At which share of As replaced by P does the band gap of ZnInAsTe (R3m) reach 0.62 eV, to within 0.01 eV? Calculations with r2SCAN in the unnamed plane-wave code are used to find out. A run may be requested at 0, 33.3, 66.7 and 100 %, but not at any other setting.

At 66.7 %, the starting point, the result is 0.82 eV. Too high, then. Since one run alone does not indicate the direction, we make a second at 100 % and obtain 0.90 eV. Since the last step took us the wrong way, the next run is on the other side, at 33.3 %. It yields 0.72 eV. That was a move in the right direction, though not a large enough one. Going further, to 0 %, gives 0.62 eV. This is within the tolerance of the target, and the search is complete.